Setting the maximum zone-centre phonon frequency without LO shift of ZnO (wurtzite) through control of biaxial strain in the (11-20) plane

For ZnO (wurtzite), the biaxial strain in the (11-20) plane is sought at which the maximum zone-centre phonon frequency without LO shift comes to 504.3 cm⁻¹, with a tolerance of 0.9 cm⁻¹. Each run uses PBE as implemented in VASP. The available runs are restricted to the settings -1, 0, +1 and +2 %.

At 0 %, the first run yields 510.9 cm⁻¹. The value is too high, but one run alone does not indicate the direction of change, so a second run follows at +1 %, giving 504.3 cm⁻¹. The value is within the tolerance of the target, so the search stops here, after two runs in total.